The question is which of 12 films with (010) faces has a minimum direct gap of 0.5 eV, within 0.1 eV. We calculate the minimum direct gap with PBEsol in the unnamed code, one candidate at a time.

We start from the mean nearest-neighbour distance of each candidate, which earlier calculations provide:

| candidate | crystal structure | film | mean nearest-neighbour distance (Å) |
|---|---|---|---|
| ScTaO4(010) | P2/c | 11.3 Å | 1.93 |
| ZnBe2CdTe3Se(010) | Cm | 6.2 Å | 2.37 |
| Ba2LaTaO6(010) | C2/m | 9.1 Å | 2.14 |
| K4HfCS6(010) | Imm2 | 11.3 Å | 2.37 |
| SbPO4(010) | P2_1/m | 18.2 Å | 1.65 |
| Ga2O3(010) | Pbcn | 10.0 Å | 1.91 |
| Cu2SiSe3(010) | Cc | 11.6 Å | 2.30 |
| Ga4SbAsP2(010) | Cm | 8.0 Å | 2.39 |
| Ge3Sn3Te3SeS2(010) | Cm | 6.2 Å | 2.57 |
| Ga10Hg5Te4Se6(010) | – | 9 Å, Te at the surface | 2.59 |
| BaZnF4(010) | Cmc2_1 | 7.3 Å | 2.09 |
| Al3InAs4(010) | Cm | 6.1 Å | 2.46 |

For films with (010) faces, previous results suggest that the mean nearest-neighbour distance and the minimum direct gap tend to move in opposite directions: a larger mean nearest-neighbour distance mostly means a smaller minimum direct gap. The search makes use of this.

We started with K4HfCS6(010), which gives 1.8 eV. The target lies lower, so we went to a crystal with a larger mean nearest-neighbour distance: Ge3Sn3Te3SeS2(010), at 2.57 Å, which gives 0.6 eV. This time the result is within the tolerance: Ge3Sn3Te3SeS2(010) has 0.6 eV, found after two runs.